**Target minimum direct gap of Zr2SeS3 (single layer) and the corresponding biaxial strain in its plane**

Calculations with GLLB-SC in GPAW 26.7.0 were used to find the biaxial strain in its plane at which Zr2SeS3 (single layer) attains a minimum direct gap of 2.160 eV, within 0.010 eV. The crystal structures had previously been relaxed with r2SCAN. The settings available for the runs are limited to -0.8, 0, +0.8 and +1.6 %.

Initially, a value of 2.225 eV was obtained at +0.8 %. The result exceeds the target. Since one run cannot indicate the direction, a further run was made at −0.8 %, which yielded 2.051 eV. A linear estimate from the last two runs places the target near +0.20 %. The run was made at 0 %, the closest setting available, and gave 2.154 eV. As this falls within the tolerance, no further settings were examined.